Calculations with VASP 6.6.1 at the PBE level were carried out candidate by candidate to find which of 10 crystals of space group R3 has a density of 7.08 g/cm³ within 0.20 g/cm³.

For every candidate, the mean atomic mass was available beforehand and is given below.

```
candidate   mean atomic mass (u)
Li2NbPO6                    23.4
Ta3CoW2Mo3                 139.7
Ti2FeCoO6                   30.7
MnFeSb2O6                   45.0
Co3IrSi3Ge                  65.7
Ag3SI                       96.5
MgZn4CdO6                   41.2
Ga3Pd4Si                    82.9
Ti2AlRuO6                   32.0
GaIn3O6                     51.0
```

Since earlier results for crystals of space group R3 show that a higher mean atomic mass mostly goes with a higher density, the candidates are chosen with this in mind.

We began with MnFeSb2O6, whose density comes out as 5.69 g/cm³. As the result is too low, Co3IrSi3Ge was taken next because of its higher mean atomic mass, 65.7 u, and it gives 9.11 g/cm³. On a linear estimate, the target should be met at a mean atomic mass near 53.4 u. GaIn3O6, with a mean atomic mass of 51.0 u, is the nearest of the remaining crystals and gives 6.83 g/cm³. The search therefore concludes without finding a suitable crystal. According to the guiding rule and the values obtained so far, the mean atomic mass of the wanted crystal should lie between 51.0 u and 65.7 u, but every untried candidate lies outside this window. The nearest value, 6.83 g/cm³, was found for GaIn3O6.